### Locating a required density among crystals of space group Cm that contain nitrogen

From a set of 15 crystals of space group Cm that contain nitrogen, a crystal with a density of 10.9 g/cm³, within 0.3 g/cm³, is to be found. For this, PBE calculations in VASP are carried out on one candidate after another. The table below gives the known mean atomic mass of every candidate.

| candidate | mean atomic mass (u) |
|---|---|
| Sc3GaInN5 | 38.94 |
| Nb4C4N | 48.19 |
| AlGa5AsN5 | 43.38 |
| ScAl2GaB2N6 | 22.86 |
| AlGa3As3N | 59.37 |
| YScB2N4 | 26.44 |
| B4PN3 | 14.53 |
| ScAl3N4 | 22.74 |
| TaNb2N3 | 68.13 |
| Ga6PN5 | 43.28 |
| Ta3VN4O4 | 59.48 |
| Ta2Nb3N5 | 71.07 |
| In6AsN5 | 69.49 |
| Al3Ga3In2N8 | 39.49 |
| TaVCN | 64.48 |

Among crystals of space group Cm that contain nitrogen, earlier results indicate that a higher mean atomic mass mostly goes with a higher density. The search uses this as a guide. For B4PN3, the first candidate, the result is 3.3 g/cm³. Since the value falls short of the target, the next candidate should have a higher mean atomic mass. The calculation for In6AsN5, whose mean atomic mass is 69.49 u, gives 6.4 g/cm³. Because the result lies below the target, the choice falls on a crystal with a higher mean atomic mass, namely Ta2Nb3N5 (71.07 u). The calculated value is 10.8 g/cm³. This satisfies the tolerance, so the crystal is the one sought. The search required three runs in total.